Dependence of the mean nearest-neighbour distance of CuBiO2 (Immm) on biaxial strain in the (010) plane

The biaxial strain in the (010) plane required for CuBiO2 (Immm) to have a mean nearest-neighbour distance of 1.9126 Å, within a tolerance of 0.0010 Å, is found through a series of r2SCAN calculations in VASP 6.6.1. Runs can be carried out at -2.25, -1.5, -0.75 and 0 %, and at no other setting.

At -2.25 %, the initial run gives 1.9005 Å. Physical reasoning fixes the next step. The present value is too low, and stretching a crystal usually moves its atoms apart, so the search continues with -0.75 %, giving 1.9105 Å. Because the previous step fell short, the setting is advanced to 0 %. The result is 1.9157 Å. No setting in the available range achieves the target of 1.9126 Å within the tolerance. The results for -0.75 % and 0 %, which are neighbours, lie on either side of it. The nearer of the two is -0.75 %, at 1.9105 Å, and a straight line through both results crosses the target at approximately -0.45 %.